Which of 8 crystals that contain titanium has a quasiparticle mass enhancement of 1.156, within 0.003? The quasiparticle mass enhancement is calculated for one candidate at a time. The calculations use PBEsol+DMFT in w2dynamics. The structures came from an earlier relaxation. That relaxation used r2SCAN+rVV10. The DMFT results are for the paramagnetic state at 600 K.

The table below shows the maximum instantaneous d-shell moment for each candidate. These values come from earlier calculations.

| candidate | structure | max. instantaneous moment of a d shell (μB) |
|---|---|---|
| TiTe2 | P6_3mc | 1.54 |
| TiMoTe4 | P-6m2 | 1.80 |
| TiNbSe2S2 | P-3m1 | 1.71 |
| TiMoTe2S2 | P3m1 | 1.78 |
| TiMoTe2S2 | P-6m2 | 1.75 |
| TiPt2Te3Se3 | P3m1 | 1.52 |
| Ti2TeSe2S | P3m1 | 1.53 |
| TiMoSe2S2 | P3m1 | 1.76 |

Among crystals that contain titanium, a larger maximum instantaneous d-shell moment mostly goes with a smaller quasiparticle mass enhancement. Earlier results show this. We use it to pick the next candidate.

First comes TiNbSe2S2. Its result is 1.086.

That is too low. So the next crystal should have a smaller maximum instantaneous d-shell moment. The choice is TiPt2Te3Se3, with a maximum instantaneous d-shell moment of 1.52 μB. It gives 1.201.

Too high. The next candidate needs a larger maximum instantaneous d-shell moment. That is TiTe2, at 1.54 μB. Its result is 1.158.

This crystal meets the target of 1.156. The search is complete.